# Data on crystals of space group P-6: selection by net spin moment per atom

Sought: a crystal among 10 crystals of space group P-6 whose net spin moment per atom is 0.267 μB, within 0.040 μB. The net spin moment per atom is obtained with PBE in GPAW 26.7.0, for one candidate at a time. The following table lists the candidates together with their mean nearest-neighbour distance, taken from earlier calculations.

| candidate | mean nearest-neighbour distance (Å) |
|---|---|
| Mn6AlBSb | 2.30 |
| Co3Pd3Si2Ge | 2.39 |
| Ti3Co3SiGe2 | 2.42 |
| Ti3Co3Si2Ge | 2.42 |
| LaCeBr6 | 3.08 |
| TaCrN2 | 2.04 |
| LaCeCl6 | 2.94 |
| Fe6As2P | 2.31 |
| Ba2CuSe3 | 2.63 |
| Ba2CuS3 | 2.51 |

The choice was guided by earlier results for crystals of space group P-6, in which the net spin moment per atom is mostly smaller where the mean nearest-neighbour distance is larger.

1. For the first candidate, Ba2CuS3, a value of 0.163 μB is found.
2. Since the value is too low, a candidate with a smaller mean nearest-neighbour distance is chosen. Ti3Co3SiGe2 (2.42 Å) gives 0.059 μB.
3. Against expectation, Ti3Co3SiGe2 gives a value further from the target. The mean nearest-neighbour distance thus does not account for everything, and further candidates are calculated. With the result too low, Mn6AlBSb is taken next, as its mean nearest-neighbour distance of 2.30 Å is smaller. It gives 1.141 μB.
4. The straight line through the two latest results indicates a mean nearest-neighbour distance of about 2.40 Å. Among those left, Co3Pd3Si2Ge, at 2.39 Å, is nearest. It yields 0.269 μB.

The target 0.267 μB is thereby met, so this crystal was taken as the one looked for.